To find which of 11 tellurium-doped crystals has a substitution energy of 2.616 eV within 0.300 eV, calculations with r2SCAN in the unnamed code were carried out candidate by candidate. The change in volume per atom of each candidate, as known from earlier calculations, is listed in the following table.

\begin{tabular}{lrrr}
\hline
candidate & crystal structure & defect & change in volume (\%) \\
\hline
NbPbS2 & P6\_3/mmc & Te-doped, cell of 32 atoms & 2.0 \\
In3Sb2P & P3m1 & Te-doped, cell of 24 atoms & 1.5 \\
ThSeO & P4/nmm & Te-doped, cell of 24 atoms & 2.0 \\
NbS & NiAs type & Te-doped, cell of 36 atoms & 2.8 \\
In2Ge2O7 & Fd-3m & Te-doped, cell of 44 atoms & 6.6 \\
AlN & zinc blende & Te-doped, cell of 54 atoms & 2.6 \\
SrHBr & P4/nmm & Te-doped, cell of 48 atoms & 1.2 \\
CaCdBiF & P4/nmm & Te-doped, cell of 32 atoms & 0.8 \\
Zn2Si2As3P & C2 & Te-doped, cell of 32 atoms & 2.6 \\
Al4GaSb5 & Imm2 & Te-doped, cell of 30 atoms & 0.9 \\
Cu3AsS4 & Pmn2\_1 & Te-doped, cell of 32 atoms & 2.6 \\
\hline
\end{tabular}

In the search, use was made of the tendency, seen in earlier results for tellurium-doped crystals, of a larger change in volume per atom to go mostly with a higher substitution energy.

First, Te-doped In2Ge2O7 was calculated, yielding a substitution energy of 8.114 eV. A crystal with a smaller change in volume per atom was needed after this high value, and Te-doped NbS, at 2.8 %, was calculated, giving 2.418 eV. The search was accordingly concluded, this crystal being the one that was looked for.